Adjusting pressure to reach a target volume per atom in Bi2Sb2Te3Se3 (Cm)

At which pressure does the volume per atom of Bi2Sb2Te3Se3 (Cm) reach 29.6 Å³, within 0.1 Å³? We answer this with calculations using PET-MAD-S 1.6+D3(BJ) in UPET 0.3.1. Only the following settings can be used in a run: 0, 1.5, 3 and 4.5 GPa.

At 0 GPa, the first run gives 30.8 Å³.

At this point the result is too high. It is known that pressure lowers the volume per atom. Applying this, the next setting is 3 GPa, and the run gives 28.7 Å³.

A linear estimate from the last two runs puts the target near 1.7 GPa. We use the closest available setting, 1.5 GPa. It gives 29.6 Å³.

No further runs are needed, because this value is within the tolerance. In total, the search took three runs.